Suppose a mean nearest-neighbour distance of 2.75 Å is required, within 0.03 Å. Which of 16 crystals that contain zirconium provides it? We calculate candidates one at a time, using UPET 0.3.1 with PET-OMat-S. The table gives the known mean atomic mass of the candidates.

```
candidate      structure  mean atomic mass (u)
NaYZr2O6            Amm2                    39
ZrMnO3               R3c                    39
Zr2SiGe             Pmmm                    71
Zr5Al2C3            R-3m                    55
Zr2W3N5           I4/mmm                    80
ZrAlNi             P-62m                    59
Zr4In2FeCo2Ni       Amm2                    83
ZrMnCu2             P4mm                    68
Zr2TiMoB8           Pmmm                    34
LiZrPt6           P4/mmm                   159
ZrNbN2            P4/mmm                    53
ZrNb4N5             C2/m                    53
Zr2HfSnO8           Pmm2                    51
Zr2TaWN2            P4mm                    96
Sr2ZrMnO6         P4/mmm                    42
ZrTi2Nb2N5            Cm                    44
```

Here we rely on earlier results for crystals that contain zirconium, in which a higher mean atomic mass mostly goes together with a larger mean nearest-neighbour distance.

1. For ZrTi2Nb2N5, the first candidate, the result is 2.13 Å.
2. As the value falls short of the target, the next candidate should have a higher mean atomic mass. This is Zr4In2FeCo2Ni, at 83 u, which gives 2.66 Å.
3. A straight line through the last two results puts the target at a mean atomic mass of about 90 u. Of the remaining candidates, Zr2TaWN2 (96 u) comes nearest and gives 2.24 Å.
4. Here the rule of thumb fails: Zr2TaWN2 lies further from the target, so more than mean atomic mass matters. The search proceeds. To bring the value up, the next candidate has a higher mean atomic mass: LiZrPt6 (159 u). It returns 2.77 Å.

That result matches the target of 2.75 Å, and the search stops after four runs.